Target: a mean nearest-neighbour distance of 2.3565 Å for AlP (zinc blende), within 0.0006 Å. Setting varied: thickness of a film with (110) faces. Method: PBE in Quantum ESPRESSO 7.5. The data set covers 5.8, 9.7, 13.6 and 17.5 Å and no other settings.

Run 1 is at 13.6 Å. The result is 2.3613 Å.

This is above the target, and the direction is not yet known. The next run is at 9.7 Å and gives 2.3561 Å.

The result is within the tolerance, so no further run is needed.